Among 8 crystals of space group R3m, we look for a minimum direct gap of 0.345 eV, within 0.050 eV, by computing one candidate at a time with PBE+D3 in Quantum ESPRESSO. The table below gives the mean nearest-neighbour distance of every candidate from earlier calculations.

```
candidate  mean nearest-neighbour distance (Å)
Cd2TeSe                                  2.695
MgZnO2                                   1.979
Zn2TeSe                                  2.499
AlInP2                                   2.414
AlGaSbAs                                 2.526
Sb2TeSe2                                 2.923
GaInSe2                                  2.575
GaInS2                                   2.447
```

The choice of candidates follows a trend seen in earlier results for crystals of space group R3m. In these, a larger mean nearest-neighbour distance usually comes with a smaller minimum direct gap. The first candidate is Cd2TeSe, whose minimum direct gap comes out at 0.190 eV. Since the result is too low, the next candidate has a smaller mean nearest-neighbour distance. GaInSe2 (2.575 Å) gives 0.291 eV. A straight line through the last two results puts the target at a mean nearest-neighbour distance of about 2.511 Å. Of the remaining candidates, Zn2TeSe comes closest (2.499 Å) and gives 0.544 eV. From a straight line through the two most recent results, the target corresponds to a mean nearest-neighbour distance of about 2.559 Å. The closest remaining crystal is AlGaSbAs (2.526 Å), with a result of 0.342 eV. With this result inside the tolerance, the search identifies this crystal and concludes after four runs.